Selecting crystals that contain lanthanum by elastic constant C11

Among 13 crystals that contain lanthanum, the target is an elastic constant C11 of 115.2 GPa to within 7.0 GPa. Calculations use SevenNet-0 in SevenNet and treat one candidate at a time.

For each candidate, the formation energy is known from earlier calculations:

| candidate | structure | formation energy (eV/atom) |
|---|---|---|
| LaIn2SiGe | I4mm | −0.328 |
| KLaZr2O6 | P4/mmm | −3.168 |
| BaLaAlO4 | I4mm | −3.081 |
| La2VCuS6 | Fm-3m | −1.189 |
| LaTiTeO2 | P4/mmm | −1.866 |
| LaTiAl2O6 | P4/mmm | −2.827 |
| La2FeMoSi2 | P-4m2 | −0.582 |
| La2Co3AuSi4 | P-4m2 | −0.679 |
| La2AlGaO6 | R-3 | −3.024 |
| NaLaSn2O6 | P4/mmm | −2.101 |
| LaAs | rock salt | −1.572 |
| LaYGa2O6 | P4/mmm | −2.560 |
| LaErAsP | R3m | −1.559 |

Among crystals that contain lanthanum, a higher formation energy has mostly gone with a lower elastic constant C11 in earlier results, and the search uses this as a guide.

The search begins with KLaZr2O6, which gives 283.0 GPa. Too high. Next is La2VCuS6, whose formation energy is higher at −1.189 eV/atom. Result: 117.2 GPa. This value matches the target of 115.2 GPa within the tolerance, so the search ends with this crystal.